The question is at which strain along [100] under uniaxial stress the volume per atom of HfSn3SeS7 (Pm) reaches 23.726 Å³, within 0.020 Å³. I answered it with calculations using optB88-vdW in CP2K. The available runs are at -1, 0, +1 and +2 %, and computing at any other setting was not possible.

I began at 0 % and got 23.873 Å³. So far the result is too high, and stretching a crystal usually gives it more volume. That points to -1 %, and running it gave 23.740 Å³. Close enough: the result is within tolerance, and two runs were needed in total.